# In search of the right share of Ru replaced by Os: the Poisson's ratio of Ru4GeSn3 (R3)

For Ru4GeSn3 (R3), I searched for the share of Ru replaced by Os that sets its Poisson's ratio to 0.2908, within 0.0010, using MACE-MPA-0 in MACE. The settings available to me were limited to 25, 50, 75 and 100 %.

My first run, at 75 %, gives 0.3042.

That is too high, and one run does not tell me which way to go, so I tried 25 % next. It gives 0.2905. That result lies within the tolerance, so two runs were all it took.